To find which of 12 crystals that contain silicon has a mean nearest-neighbour distance of 2.5598 Å within 0.0300 Å, we run MACE-MPA-0 calculations in MACE, one candidate at a time. The candidates and their known mean atomic mass are as follows.

| candidate | mean atomic mass (u) |
|---|---|
| Sr4AlGa3Si4H4 (P3m1) | 43.9 |
| SiSn3O8 (R-3) | 42.7 |
| Si5Pb3 (Pmm2) | 95.3 |
| TiVSi2Ge2 (C2) | 50.0 |
| Si3Ge2 (R3m) | 45.9 |
| TiNi4SiO8 (F-43m) | 31.3 |
| TiWSi2Ge2 (C2) | 72.2 |
| CoNi5Pd2Si8 (Pm) | 49.4 |
| Si5Ge5C2 (P3m1) | 44.0 |
| VPtRu3Si5 (P4mm) | 69.0 |
| Fe8Si7Ge (R3) | 44.7 |
| HfWSi (I4mm) | 130.1 |

Earlier work on crystals that contain silicon suggests a helpful rule for them: where the mean atomic mass is higher, the mean nearest-neighbour distance is mostly larger as well. This guides the choice.

Starting with Si3Ge2, the calculation gives 2.3921 Å.

The value falls short, so we move to VPtRu3Si5, with a higher mean atomic mass of 69.0 u, and obtain 2.5139 Å.

A linear estimate from the last two results points to a mean atomic mass near 77.7 u. The nearest remaining candidate is TiWSi2Ge2, at 72.2 u, which yields 2.5826 Å.

It therefore matches the target of 2.5598 Å, and the search is complete.